Our question: among 12 crystals of three elements, which one has a bulk modulus of 50.64 GPa, to within 6.00 GPa? Each candidate is calculated separately with LDA in Quantum ESPRESSO.

Before we start, it helps to look at the volume per atom of each candidate, which is known from earlier calculations.

| candidate | structure | volume per atom (Å³) |
|---|---|---|
| LiInO | P4/mmm | 12.59 |
| Sc2ZrB6 | R-3m | 9.70 |
| Al3P2N | P3m1 | 16.47 |
| Hf2VB6 | R-3m | 8.95 |
| Hg2TeSe | P3m1 | 30.78 |
| Y3PbS4 | Pm-3m | 21.10 |
| Be2TeS | P-4m2 | 17.41 |
| Mg3ZnO4 | Pm-3m | 9.12 |
| LaSc3As4 | Pm-3m | 21.70 |
| ZrCdO3 | R-3 | 12.73 |
| Al4SbAs3 | P-43m | 23.82 |
| ZrPtGe | half-Heusler | 18.81 |

For crystals of three elements, earlier results suggest that a larger volume per atom usually goes with a lower bulk modulus. This helps us decide which candidate to try.

Our first calculation is for ZrCdO3, with a result of 163.63 GPa. Too high. The next candidate should have a larger volume per atom, so we take Al4SbAs3, at 23.82 Å³, and get 69.70 GPa. The result is above the target. Following the rule of thumb, we move to a larger volume per atom and choose Hg2TeSe (30.78 Å³), which gives 51.17 GPa. We are now close enough to the target of 50.64 GPa, and this crystal is the one we wanted.